**Determination of the biaxial strain in the (0001) plane that gave Li2GeTeO6 (R3) the wanted minimum direct gap**

Calculations with PBEsol in ABINIT were run to find the biaxial strain in the (0001) plane that brought the minimum direct gap of Li2GeTeO6 (R3) to 1.60 eV within 0.01 eV. The geometries used were taken from prior relaxations with PBE. Only the settings -1, 0, +1 and +2 % were available for runs.

The starting point was 0 %. The result was 1.72 eV. Too high. A further run at +1 % was made to establish the direction and returned 1.66 eV. A straight line through the last two runs reached the target at about +2.0 %. The nearest available setting was +2 %, which gave 1.60 eV. That value lay within the tolerance, and the search was closed.

All runs from the steps above were collected in the table below, earliest first.

```
strain (%),minimum direct gap (eV)
0,1.72
1,1.66
2,1.60
```